## Searching crystals that contain gallium for a chosen transverse speed of sound

Among 13 crystals that contain gallium, we search for one with a transverse speed of sound of 1.893 km/s, within 0.080 km/s, calculating each candidate in turn with PBEsol in the unnamed code.

Each candidate's mean nearest-neighbour distance comes from earlier calculations and appears in the table below.

| candidate | mean nearest-neighbour distance (Å) |
|---|---|
| HfZnGa2N4 (I-42m) | 1.98 |
| YScAlGaN4 (Pm) | 1.97 |
| GaInCu2O4 (P-3m1) | 1.89 |
| Al4Ga2Sb3AsP2 (Pm) | 2.47 |
| GaAuSiSe4 (I-4) | 2.36 |
| GaIn6Sb7 (R3m) | 2.78 |
| Ga4In3As7 (R3m) | 2.49 |
| LaAl2GaO6 (R3) | 1.96 |
| Ga7As6P (R3) | 2.42 |
| Y2GaInO6 (P-6m2) | 2.06 |
| GaCuSeS (Cc) | 2.30 |
| ScAl3Ga2N6 (Cm) | 1.92 |
| Sr3TaGa3Si2O14 (P321) | 1.84 |

The search draws on a trend in earlier results for crystals that contain gallium. Those with a larger mean nearest-neighbour distance mostly show a lower transverse speed of sound.

The first candidate is Ga7As6P, and its transverse speed of sound comes out at 2.939 km/s.

Since the value lies above the target, we choose GaIn6Sb7 for its larger mean nearest-neighbour distance, 2.78 Å. Its result is 1.943 km/s.

With 1.943 km/s, GaIn6Sb7 hits the target of 1.893 km/s. The search takes two runs.